## Identification of a crystal of prescribed maximum zone-centre phonon frequency without LO shift among crystals that contain sulfur

Calculations with MACE-MPA-0 in MACE 0.3.16 were performed for one candidate at a time, in order to identify among 10 crystals that contain sulfur one whose maximum zone-centre phonon frequency without LO shift is 668 cm⁻¹, within 9 cm⁻¹. The candidates are listed below together with their volume per atom, as determined in earlier calculations.

```
candidate   structure  volume per atom (Å³)
CoAgSO            R3m                13.450
SnAs2Te2S2      I-4m2                25.724
AuBS2           I-42d                16.277
LaTiSO6          P312                12.212
CaCdHg6S8       P-42m                27.567
Hg2SeS           Pmmn                23.296
Li2ZnSnS4      Pmn2_1                21.905
Mg5Se2S3          R3m                24.853
Cr3FeS8           R-3                14.965
Nb5Se3S            Cm                18.514
```

Earlier results for crystals that contain sulfur show that those with a larger volume per atom mostly have a lower maximum zone-centre phonon frequency without LO shift. This relation was used to guide the choice of candidates.

1. First, Li2ZnSnS4 was calculated, yielding a maximum zone-centre phonon frequency without LO shift of 389 cm⁻¹.
2. As the value fell short of the target, LaTiSO6, whose volume per atom is smaller at 12.212 Å³, was calculated next and gave 669 cm⁻¹.

The result matches the target of 668 cm⁻¹, and the search among the crystals was ended.